Which of 14 crystals of space group Pna2_1 has a formation energy of -1.2544 eV/atom, to within 0.0500 eV/atom? The formation energy is calculated with PET-OMat-S in UPET, one candidate at a time. For each candidate the mean nearest-neighbour distance has been calculated before, and the values are listed in the table.

| candidate | mean nearest-neighbour distance (Å) |
|---|---|
| VWC | 2.05 |
| MgGeP2 | 2.39 |
| ScAlN2 | 1.95 |
| MgSiSb2 | 2.66 |
| CdSb2 | 2.85 |
| MgSiN2 | 1.84 |
| CdAs2 | 2.52 |
| ZnSnN2 | 2.07 |
| CdGeN2 | 1.98 |
| WMoC | 2.11 |
| BeSiN2 | 1.76 |
| MgGeSb2 | 2.72 |
| MgSiP2 | 2.33 |
| MgGeAs2 | 2.50 |

Previous results for crystals of space group Pna2_1 suggest that a larger mean nearest-neighbour distance generally accompanies a higher formation energy. The choice of candidate is guided by this.

The first candidate is CdSb2, whose formation energy comes out at 0.0138 eV/atom.

That is too high, so we turn to a crystal with a smaller mean nearest-neighbour distance: ZnSnN2, whose mean nearest-neighbour distance is 2.07 Å. It gives -0.0182 eV/atom.

The result is above the target. The next candidate should have a smaller mean nearest-neighbour distance, and BeSiN2, at 1.76 Å, gives -1.2879 eV/atom.

BeSiN2 meets the target with -1.2879 eV/atom, after three runs.